Finding the pressure that gives Hf3SnO8 (P-4m2) a chosen lattice parameter c

The question here is which pressure brings the lattice parameter c of Hf3SnO8 (P-4m2) to 10.4714 Å within 0.0100 Å. It is answered with r2SCAN calculations in VASP 6.6.1. At settings other than 0, 2, 4 and 6 GPa, no runs could be done.

Starting at 0 GPa gives a value of 10.4984 Å. Up to this point the value was too high. It is known that pressure usually shortens the lattice parameters, so the search moved to 2 GPa and obtained 10.4403 Å. The neighbouring settings 0 GPa and 2 GPa gave results on either side of 10.4714 Å, but neither came within the tolerance. The closer of the two was 0 GPa, with 10.4984 Å. A straight line between the two results reaches 10.4714 Å at about 0.9 GPa.